# Which strain along [1-100] under uniaxial stress brings Ru (hcp) to the wanted volume per atom

To find the strain along [1-100] under uniaxial stress at which the volume per atom of Ru (hcp) comes to 13.854 Å³ (within 0.010 Å³), I did a series of PET-OMat-S calculations with UPET 0.3.1. Runs are possible at 0, +1.2, +2.4 and +3.6 % and at no setting in between.

I started at 0 %, which gave 13.769 Å³.

With the current value too low, and given that stretching a crystal usually gives it more volume, the sensible next step was +1.2 %. It produced 13.858 Å³.

That was close enough, so the search ended after two runs.